Which of 14 crystals of space group P-43m has a Debye temperature of 389 K, within 30 K? To answer this, we run LDA calculations in VASP, one candidate at a time.

The following table shows the mean nearest-neighbour distance of the candidates, which earlier calculations provide.

| candidate | mean nearest-neighbour distance (Å) |
|---|---|
| Cd4Te3Se | 2.69 |
| Zn4Te3Se | 2.51 |
| ZnBe3Se4 | 2.24 |
| Na5Li3Te4 | 2.96 |
| Ga4SbAs3 | 2.47 |
| Mg4Te3Se | 2.65 |
| In4PN3 | 2.21 |
| B4AsN3 | 1.68 |
| Ga3InAs4 | 2.46 |
| Ga4Sb3As | 2.53 |
| Zn3HgSe4 | 2.45 |
| Cd4TeSe3 | 2.64 |
| B4As3N | 1.82 |
| Si3SnC4 | 1.93 |

For crystals of space group P-43m, earlier results link a larger mean nearest-neighbour distance to a lower Debye temperature in most cases, and this guides the choice. The first candidate is Na5Li3Te4, and its Debye temperature is 211 K. With the result below the target, we turn to a smaller mean nearest-neighbour distance. The candidate Cd4Te3Se has a mean nearest-neighbour distance of 2.69 Å and gives 169 K. For Cd4Te3Se, the result departs from the target, which the rule of thumb does not predict. Other factors besides the mean nearest-neighbour distance play a role, so we continue. To raise the result, we look for a crystal with a smaller mean nearest-neighbour distance. Zn3HgSe4, at 2.45 Å, gives 234 K. We fit a straight line to the last two results and obtain a mean nearest-neighbour distance of about 1.88 Å for the target. The closest remaining candidate, Si3SnC4 with 1.93 Å, gives 843 K. Drawing a straight line through the last two points, we find the target at a mean nearest-neighbour distance of roughly 2.32 Å. We choose ZnBe3Se4, whose mean nearest-neighbour distance of 2.24 Å lies closest, and obtain 399 K. At 399 K, ZnBe3Se4 matches the target of 389 K within the tolerance. In all, we make five runs.